Among 11 crystals that contain sulfur, I searched for one with a minimum direct gap within 0.03 eV of 1.79 eV, calculating the candidates one at a time with PBE+D2 in ABINIT. I had relaxed the crystal structures with PBE+D3(BJ) before these calculations. Below, each candidate is listed with its known mean atomic mass.

| candidate | mean atomic mass (u) |
|---|---|
| GaS (P6_3/mmc) | 50.9 |
| Mo2SeS3 (P3m1) | 61.2 |
| Mo3Se2S4 (P1) | 63.8 |
| In3Se2S (Cm) | 89.1 |
| MoTeS (Cm) | 85.2 |
| Al3Se2S (Cm) | 45.2 |
| Na4SrS2F2 (P4/mmm) | 31.3 |
| GaS (P-6m2) | 50.9 |
| MoS2 (P6_3/mmc) | 53.4 |
| GaS (P6_3mc) | 50.9 |
| MoS2 (R3m) | 53.4 |

For crystals that contain sulfur, earlier results indicate that a higher mean atomic mass mostly goes with a smaller value of minimum direct gap, and I chose the candidates with this in mind.

The first candidate is In3Se2S, and its minimum direct gap comes out as 0.43 eV. Since the result is too low, the next candidate has a lower mean atomic mass. I chose Na4SrS2F2 (31.3 u), which gives 1.82 eV. This is the crystal sought, with a value that matches 1.79 eV within the tolerance.